## On the choice of biaxial strain in the (001) plane for a given density of Na4SeS (P4/mmm)

At what biaxial strain in the (001) plane does Na4SeS (P4/mmm) attain a density of 2.385 g/cm³, to within 0.006 g/cm³? Calculations with r2SCAN+D3(BJ) in GPAW 26.7.0 are used to answer this. Within this study, a crystal can be evaluated at -2, -1, 0, +1 and +2 % only.

Starting at 0 %, one obtains 2.353 g/cm³. The result up to this point is too low. Given that stretching a crystal usually lowers its density, the setting -2 % is examined next. It gives 2.417 g/cm³.

A straight line through the last two results reaches the target at about -1.0 %. The nearest available setting, -1 %, gives 2.385 g/cm³. This is within the tolerance around the target, and no further runs are needed. The search required three runs in total.

The runs described above are listed below in the order in which they were carried out.

| strain (%) | density (g/cm³) |
|---|---|
| 0 | 2.353 |
| -2 | 2.417 |
| -1 | 2.385 |